### Which of the crystals of space group C2/m has the effective electron mass we are after

Among 15 crystals of space group C2/m, I looked for one with an effective electron mass of 0.64 mₑ, within 0.04 mₑ, calculating one at a time with PBE in VASP. I have listed the band gap for every candidate below, as known from earlier calculations.

| candidate | band gap (eV) |
|---|---|
| Ca4SeCI2 | 0.9 |
| Y5InN6 | 0.7 |
| NaSn2BiO6 | 1.9 |
| YScSi2O7 | 4.5 |
| Sc4AlInN6 | 0.9 |
| Mg3Zn2Be3S8 | 1.1 |
| NaScSn2O6 | 1.9 |
| SiGe4SnN8 | 1.2 |
| Lu4PClO4 | 0.6 |
| CaMnO2 | 1.3 |
| CsLi2AuS2 | 2.6 |
| HfZnTl2S4 | 1.0 |
| Ta2Zn2O7 | 3.4 |
| Sc10GaInN12 | 0.4 |
| Al2Ga2GeO8 | 2.8 |

Among crystals of space group C2/m, a larger band gap has mostly gone with a larger effective electron mass in earlier results. That steered which candidate I picked next.

I started with Lu4PClO4, which gave 0.34 mₑ. The value was below the target. Going to a larger band gap meant CaMnO2, at 1.3 eV, which gave 0.92 mₑ. A linear estimate from the last two results gives a band gap of about 1.0 eV. The nearest candidate still left was HfZnTl2S4 (1.0 eV), which gave 0.68 mₑ. That matches the target of 0.64 mₑ, so the search among the crystals ended here after three runs.